HfPtS4 (P2/m): adjusting strain along [001] under uniaxial stress to reach a set density

Task: find the strain along [001] under uniaxial stress at which the density of HfPtS4 (P2/m) reaches 7.482 g/cm³, within 0.010 g/cm³. Calculations with LDA in SIESTA 5.4.2 answer this. The available settings are -4.5, -3, -1.5 and 0 %, and nothing in between can be run.

At 0 %, the first result is 7.349 g/cm³.

Because stretching a crystal usually lowers its density, a value that is too low calls for a move toward −3 %. There the result is 7.478 g/cm³. Here the search ends, since the result is within the tolerance.